Search over biaxial strain in the (001) plane for a prescribed minimum direct gap in Al4Sb3As (I-42m)

The aim is to find the biaxial strain in the (001) plane at which the minimum direct gap of Al4Sb3As (I-42m) equals 1.01 eV to within 0.01 eV. Calculations were performed with PBEsol in PySCF. Within this data set, the setting takes the values -2.4, -1.2, 0, +1.2 and +2.4 % only.

The initial calculation at +2.4 % yields 0.74 eV. An end setting was used first and its value is too low. Only one side is left to search, and 0 % comes next, with 0.99 eV. The previous change moved the value toward the target without reaching it. Continuing in the same direction, the run at -2.4 % gives 1.03 eV. The last two results, connected by a straight line, meet the target at about -1.2 %. At -1.2 %, the closest available setting, the result is 1.01 eV. This is within the tolerance, and the search ends after four runs.

Table of all runs, in order of execution:

```
strain (%),minimum direct gap (eV)
2.4,0.74
0,0.99
-2.4,1.03
-1.2,1.01
```